Calculations with PBE+D3(BJ), carried out in VASP for one candidate after another, are used to find which of 13 selenium vacancies in crystals that contain sulfur has a defect formation energy of 3.89 eV within 0.10 eV. For every candidate the maximum shift of a host atom is already known from earlier calculations. The table below collects these values.

| candidate | crystal structure | defect | max. shift of a host atom (Å) |
|---|---|---|---|
| TiMoSe3S | P3m1 | Se vacancy (site 5 of 6), cell of 35 atoms | 0.1 |
| Hf4TeSe6S | Pm | Se vacancy (site 2 of 6), cell of 23 atoms | 0.1 |
| Sb4Se3SI4 | Pm | Se vacancy (site 2 of 3), cell of 23 atoms | 0.5 |
| TiSn3Se4S4 | P3m1 | Se vacancy (site 3 of 4), cell of 35 atoms | 0.6 |
| Hf2TeSe2S | P3m1 | Se vacancy (site 2 of 2), cell of 23 atoms | 0.0 |
| Mo4TeSe4S3 | Cm | Se vacancy (site 4 of 4), cell of 23 atoms | 0.0 |
| W2Se3S | C2/m | Se vacancy (site 3 of 3), cell of 23 atoms | 0.1 |
| NbMoSe2S2 | P3m1 | Se vacancy (next to 3 Nb), cell of 23 atoms | 0.3 |
| W4Se7S | P3m1 | Se vacancy (site 4 of 7), cell of 35 atoms | 0.1 |
| HfSnSe3S | P3m1 | Se vacancy (site 3 of 3), cell of 23 atoms | 0.1 |
| Sb8Se5S7 | Pm | Se vacancy (site 3 of 5), cell of 39 atoms | 0.6 |
| Sn4TeSe3S4 | P3m1 | Se vacancy (site 2 of 3), cell of 35 atoms | 0.6 |
| In4TeSe2S | P3m1 | Se vacancy (site 1 of 2), cell of 31 atoms | 0.3 |

Earlier results for selenium vacancies in crystals that contain sulfur show that those with a larger maximum shift of a host atom mostly have a lower defect formation energy. This trend guides the choice of candidates. A first calculation, for the Se vacancy in In4TeSe2S, yields a defect formation energy of 2.45 eV. Being too low, the value points to a smaller maximum shift of a host atom. Accordingly, the Se vacancy in Hf2TeSe2S (0.0 Å) is calculated next, giving 3.96 eV. That matches the target of 3.89 eV within the tolerance, so this is the crystal that was looked for.